Screening films that contain barium for a target ionisation energy

Using PBEsol in GPAW 26.7.0, we look for a crystal with an ionisation energy of 3.823 eV, within 0.100 eV, among 11 films that contain barium. The candidates are calculated one by one.

From earlier calculations we already know the band gap of every candidate. Here they are:

| candidate | crystal structure | film | band gap (eV) |
|---|---|---|---|
| BaSrBiCl(110) | P4/mmm | 6.6 Å | 0.61 |
| BaCdPF(100) | P4/nmm | 4.3 Å | 0.94 |
| BaCSNCl(010) | P2_1/m | 9.1 Å | 3.95 |
| BaSr2O3(10-10) | P-3m1 | 9.6 Å | 0.56 |
| Ba2Cl3F(001) | – | 9 Å, F at the surface | 4.91 |
| BaSeS(010) | Cc | 9.6 Å | 1.35 |
| Ba2PbO4(001) | I4/mmm | 6.6 Å | 1.62 |
| BaTa2O6(100) | Pbam | 12.2 Å | 2.65 |
| BaI2(001) | Pnma | 21.1 Å | 3.21 |
| BaSrTe2(110) | – | 10 Å, Sr at the surface | 1.57 |
| Ba2YNbO6(110) | – | 9 Å, O at the surface | 2.27 |

To choose the next candidate, we use a trend seen in earlier results for films that contain barium: those with a larger band gap mostly have a higher ionisation energy.

Our first run is for Ba2YNbO6(110), which gives 5.382 eV. That is too high, so the next candidate should have a smaller band gap: BaSrBiCl(110), with 0.61 eV. It gives 3.341 eV. Drawing a straight line through the last two points, we expect the target at a band gap of about 1.00 eV. We pick BaCdPF(100), whose band gap of 0.94 eV is nearest, and get 3.756 eV. We are within the tolerance now, so the search stops here with this crystal after three runs.